The question is at which strain along [111] under uniaxial stress the density of SiC (zinc blende) reaches 3.123 g/cm³, within 0.008 g/cm³. It is answered by calculations with revPBE in Quantum ESPRESSO. At settings other than -3, -1.5, 0, +1.5 and +3 %, no runs could be done.

Starting at 0 %, one obtains 3.162 g/cm³.

The current result is too high, and stretching a crystal usually lowers its density. This fixes the side on which the next setting is chosen. At +1.5 % the calculation gives 3.122 g/cm³.

At +1.5 % the value is 3.122 g/cm³, which satisfies the target. In all, two runs were required.